The question here is which of 8 crystals that contain arsenic has a maximum zone-centre phonon frequency without LO shift of 691.3 cm⁻¹, within 20.0 cm⁻¹. The maximum zone-centre phonon frequency without LO shift is calculated one candidate at a time with MACE-MPA-0 in MACE 0.3.16.

The following table shows the volume per atom of the candidates, which is known from earlier calculations.

```
candidate  structure  volume per atom (Å³)
Al2InBAs4         Cm                22.642
Al2SbAs          R3m                26.351
TaNb3As4          Cm                17.471
BaCaYAsO6      F-43m                13.649
SrZn2AsP        P3m1                21.994
Ga2BAs3         Imm2                20.252
Ga3B3AsN5         Cm                11.642
InB2As2P        P3m1                17.206
```

Among crystals that contain arsenic, the maximum zone-centre phonon frequency without LO shift has mostly been found to decrease as the volume per atom becomes larger in earlier results, so this helped decide which candidate to try next.

For the first candidate, Ga2BAs3, the calculated maximum zone-centre phonon frequency without LO shift is 388.7 cm⁻¹. This is too low, so the next candidate has a smaller volume per atom: BaCaYAsO6, with 13.649 Å³. It gives 740.4 cm⁻¹. This is too high, so the next candidate has a larger volume per atom: InB2As2P, with 17.206 Å³. It gives 580.5 cm⁻¹. Taking the results so far together with the rule that guided the search, the crystal we were looking for should have a volume per atom between 13.649 Å³ and 17.206 Å³. None of the remaining candidates falls in that range, so the search ends here without a match. The closest result was that of BaCaYAsO6, at 740.4 cm⁻¹.